The target here is a mean nearest-neighbour distance of 1.8907 Å for AlN (zinc blende), accepted within 0.0006 Å. Runs at different values of the strain along [111] under uniaxial stress are calculated with PBE+D4 in VASP until one meets it. Runs are available only at the following settings: -0.75, 0, +0.75 and +1.5 %.

A first run is made at +1.5 %. It gives 1.8947 Å.

The current result is too high. Since stretching a crystal usually moves its atoms apart, the next setting is chosen on the side that corrects this, which is +0.75 %. It gives 1.8929 Å.

The last two results define a straight line that reaches the target at about -0.17 %. Since the closest setting available is 0 %, the next run uses it and gives 1.8911 Å.

With this result inside the tolerance, the workflow stops, having used three runs in total.